Selection among crystals that contain cobalt by maximum zone-centre phonon frequency without LO shift

Among 15 crystals that contain cobalt, one with a maximum zone-centre phonon frequency without LO shift of 341 cm⁻¹ is sought. The tolerance is 10 cm⁻¹. Calculations run one by one with MACE and MACE-MPA-0.

The following table lists each candidate with its mean atomic mass.

| candidate | mean atomic mass (u) |
|---|---|
| Al7Co (Pmmm) | 31 |
| Al2CoCu (Cmme) | 44 |
| Fe3Co3Ni4 (P4mm) | 58 |
| CoNi2Cu (Pmm2) | 60 |
| Fe2Co2Ni (R3m) | 58 |
| HfCoNiSi2 (Cccm) | 70 |
| ZnCo4Ge3 (R3) | 65 |
| Al2InFe3Co6 (Immm) | 57 |
| Fe2Co4SiPb (R-3m) | 73 |
| Be3CoO4 (Amm2) | 19 |
| CoNiRu2 (R-3m) | 80 |
| MnCoCuPd (Pmm2) | 71 |
| CoNiIrSi6 (I4mm) | 53 |
| La2CoNiTe6 (R-3) | 116 |
| Co2Au4Pd3Sb3 (P3m1) | 133 |

The choice of candidate follows a rule for crystals that contain cobalt. In earlier results, a higher mean atomic mass mostly came with a lower maximum zone-centre phonon frequency without LO shift. The first candidate is Co2Au4Pd3Sb3. Its maximum zone-centre phonon frequency without LO shift comes out as 246 cm⁻¹. A result that is too low calls for a lower mean atomic mass. The candidate CoNiRu2 has 80 u. It yields 199 cm⁻¹. The result for CoNiRu2 moved away from the target. This runs against the rule of thumb. So the mean atomic mass is not all that counts. The search goes on. A result that is too low calls for a lower mean atomic mass. The candidate Fe3Co3Ni4 has 58 u. It yields 254 cm⁻¹. The linear estimate from the last two results is a mean atomic mass of roughly 23 u. Be3CoO4, with 19 u, is the closest of those left, and its result is 845 cm⁻¹. If the last two results are joined by a straight line, the target corresponds to a mean atomic mass of roughly 52 u. Among those not yet calculated, CoNiIrSi6 (53 u) is nearest, and the result is 359 cm⁻¹. The last two results, joined by a straight line, suggest a mean atomic mass of about 54 u. Among those left, Al2InFe3Co6 (57 u) is closest, and it gives 336 cm⁻¹. With this result the search is complete after six runs. This crystal is the answer.